We search 14 crystals that contain potassium for one with a formation energy of −0.69 eV/atom within 0.10 eV/atom, calculating formation energy with LDA in SIESTA for one candidate at a time.

Earlier calculations give the mean nearest-neighbour distance of each candidate:

| candidate | mean nearest-neighbour distance (Å) |
|---|---|
| K5Ba2Sb3 (I4/mmm) | 3.513 |
| KAg2Cl3 (Immm) | 2.679 |
| K2SiO3 (Cmcm) | 2.014 |
| KTiSn2O6 (Amm2) | 1.994 |
| KYNb2O6 (I-42m) | 2.102 |
| KInO2 (R-3m) | 2.248 |
| KLiTe (P4/nmm) | 3.007 |
| K2ZnHgAs2 (P-6m2) | 2.838 |
| K3LiNb4O12 (R3m) | 2.038 |
| KNbO3 (R3m) | 2.088 |
| K2MgF4 (I4/mmm) | 2.125 |
| KNaLi2Te2 (Pmma) | 2.939 |
| K2TaBiO6 (P4/mmm) | 2.167 |
| KMg2GaS4 (I-42m) | 2.408 |

Earlier results for crystals that contain potassium show that a larger mean nearest-neighbour distance mostly accompanies a higher formation energy. This trend guides the choice of candidates.

For KLiTe, the first candidate, the calculated formation energy is −1.17 eV/atom. The result is too low. Next is a crystal with a larger mean nearest-neighbour distance: K5Ba2Sb3, with 3.513 Å. It gives −0.69 eV/atom. This crystal meets the criterion. The search ends after two runs.